The task is to pick out, from 10 crystals that contain indium, one with an effective hole mass of 3.2 mₑ within 0.1 mₑ. The candidates are calculated singly with LDA in CP2K. We already have the band gap for all candidates from earlier work, as follows.

\begin{tabular}{lrr}
\hline
candidate & structure & band gap (eV) \\
\hline
In2SeS & P-3m1 & 0.45 \\
Ga3InSe3S & P3m1 & 0.48 \\
Al3InP4 & P-4m2 & 1.42 \\
Sc3AlInN5 & R3m & 0.77 \\
Al2GaInSb4 & Cm & 0.47 \\
InF & rock salt & 0.51 \\
ScAlIn2O6 & Cm & 2.23 \\
ScAlInN3 & Cm & 1.93 \\
In2BN3 & P3m1 & 0.46 \\
Sc2InN3 & P-3m1 & 0.93 \\
\hline
\end{tabular}

Among crystals that contain indium, a larger band gap has mostly gone with a larger effective hole mass in earlier results, so that is our guide here.

The search opens with In2BN3. Its effective hole mass is 0.2 mₑ. Too low. Going to a larger band gap, we tried ScAlIn2O6 (2.23 eV) and got 3.2 mₑ. This crystal meets the target of 3.2 mₑ, which completes the search.